The question is which biaxial strain in the (0001) plane brings the effective electron mass of WMoSe4 (P-6m2) to 0.73 mₑ, within 0.01 mₑ. Calculations with TASK in GPAW answer it. The structures were relaxed beforehand with PBE+D3(BJ). The available settings are -1.6, -0.8, 0 and +1.6 %. No others can be run.

The search starts at 0 %. The result is 0.54 mₑ.

Too low. A probe at −0.8 % is needed to find the direction. It yields 0.50 mₑ.

That step led away from the target. A run on the other side, at +1.6 %, gives 0.73 mₑ.

This is close enough to 0.73 mₑ. The search is complete.